Task: find the strain along [0001] under uniaxial stress at which the mean nearest-neighbour distance of Al2SbAs (P3m1) reaches 2.550 Å, within 0.001 Å. Calculations use PBE in the unnamed code. Only -1, 0, +1 and +2 % are available as settings for the runs.

The first run, at 0 %, gives 2.543 Å. The result so far is too low, and stretching a crystal usually moves its atoms apart. On that basis the search continues with +2 %, which returns 2.559 Å. The last two runs, joined by a straight line, point to roughly +0.9 %. Run at +1 %: 2.551 Å. This agrees with the target within tolerance, which ends the search.

Below is the complete list of runs, in the order in which they were performed.

| strain (%) | mean nearest-neighbour distance (Å) |
|---|---|
| 0 | 2.543 |
| 2 | 2.559 |
| 1 | 2.551 |